The question here is at which biaxial strain in the (110) plane the volume per atom of Ba2HfTiO6 (P4/mmm) reaches 13.335 Å³, within 0.020 Å³. We answer it with PBEsol calculations in Quantum ESPRESSO. Only a fixed set of settings is available for runs, namely -2.4, -1.6, -0.8 and 0 %.

At 0 %, the first calculation gives 13.489 Å³. So far the result is too high. The physics helps here: stretching a crystal usually gives it more volume. Following that, we go to −1.6 %, which gives 13.192 Å³. A linear estimate based on the last two runs lands at about −0.83 %. The run at the nearest setting, −0.8 %, gives 13.338 Å³. The target of 13.335 Å³ is met within the tolerance, and the search ends here.